Finding a wanted electron affinity among films that contain selenium

Target: an electron affinity of 5.611 eV, within 0.040 eV. The candidates are 10 films that contain selenium. Their electron affinity is calculated one by one with LDA in SIESTA. The structures used here come from an earlier relaxation with PBEsol.

Each candidate already has a calculated band gap. The values are as follows.

```json
[
  {"candidate": "SnPbSeS(11-20)", "crystal structure": "R3m", "film": "8.4 Å", "band gap (eV)": 0.9},
  {"candidate": "BaTiAg2Se4(001)", "crystal structure": "I222", "film": "8.4 Å", "band gap (eV)": 1.1},
  {"candidate": "Zn2SeS(010)", "crystal structure": "Cm", "film": "9.7 Å", "band gap (eV)": 2.5},
  {"candidate": "Pb2SeS(110)", "crystal structure": "P4/mmm", "film": "6.0 Å", "band gap (eV)": 1.3},
  {"candidate": "NaLiSb2Se4(010)", "crystal structure": "Cm", "film": "5.7 Å", "band gap (eV)": 0.5},
  {"candidate": "Cd2TeSe(11-20)", "crystal structure": "P3m1", "film": "11.1 Å", "band gap (eV)": 1.3},
  {"candidate": "ZnCdSe2(010)", "crystal structure": "Cm", "film": "4.1 Å", "band gap (eV)": 2.6},
  {"candidate": "Mg2SeS(11-20)", "crystal structure": "R-3m", "film": "9.4 Å", "band gap (eV)": 0.9},
  {"candidate": "TeSe5(100)", "crystal structure": "C2", "film": "5.3 Å", "band gap (eV)": 0.4},
  {"candidate": "Cd3Hg2Se5(100)", "crystal structure": "I-4m2", "film": "4.3 Å", "band gap (eV)": 1.7}
]
```

The candidates are films that contain selenium. For such films that contain selenium, earlier results link a larger band gap with a smaller electron affinity in most cases. The choice relies on this link.

Cd3Hg2Se5(100) is calculated first. Its electron affinity is 4.117 eV.

The result is below the target. So a crystal with a smaller band gap comes next: TeSe5(100), at 0.4 eV. It yields 5.623 eV.

This crystal is the one sought. The search ends.